Choosing the pressure to tune the density of FeCoNi2 (F-43m)

Using LAMMPS and EAM, we sought the pressure at which the density of FeCoNi2 (F-43m) comes to 8.89 g/cm³, with a tolerance of 0.03 g/cm³. The calculations are limited to 0, 3, 6 and 9 GPa.

First result: 8.52 g/cm³, at 0 GPa. 3 GPa is run next, because the value is too low and pressure raises the density. It gives 8.70 g/cm³. From a straight line through the last two runs, the estimate is 6.2 GPa. The run at 6 GPa, nearest to it, gives 8.87 g/cm³. That is within tolerance, so no further run is needed. The search took three runs.